**Searching crystals of three elements for a target effective hole mass**

Which of 11 crystals of three elements has an effective hole mass of 1.01 mₑ, within 0.06 mₑ? This is found by calculations with PBEsol in VASP 6.6.1, one candidate at a time.

The minimum direct gap of each candidate is known from earlier calculations. The values are listed below.

| candidate | minimum direct gap (eV) |
|---|---|
| Ga2InP3 (Cm) | 1.054 |
| InPbI3 (Cmcm) | 1.666 |
| B6P5N (Cm) | 1.639 |
| Mg4ZnO5 (C2/m) | 3.848 |
| TlPbI3 (cubic perovskite) | 1.078 |
| AlB4N5 (R3m) | 3.744 |
| TaFeSb (half-Heusler) | 1.545 |
| LaP3O8 (Cm) | 4.248 |
| NbFeP (half-Heusler) | 1.281 |
| YCO (C2/m) | 2.940 |
| Al4GaP5 (R3m) | 2.097 |

The choice is guided by earlier results for crystals of three elements. In these, a larger minimum direct gap mostly went with a larger effective hole mass.

1. The first choice is LaP3O8, with a result of 1.77 mₑ.
2. This is too high. So a crystal with a smaller minimum direct gap is taken next: YCO, with 2.940 eV. It gives 2.29 mₑ.
3. For YCO, the value moved the wrong way. The minimum direct gap is therefore not the only factor. The search goes on. To bring the value down, Ga2InP3 is chosen (minimum direct gap 1.054 eV, smaller). Result: 0.23 mₑ.
4. The last two results are joined by a straight line. It meets the target near a minimum direct gap of 1.768 eV. So InPbI3 is taken, at 1.666 eV, and gives 1.00 mₑ.

This crystal meets the requirement. The search is finished after four runs.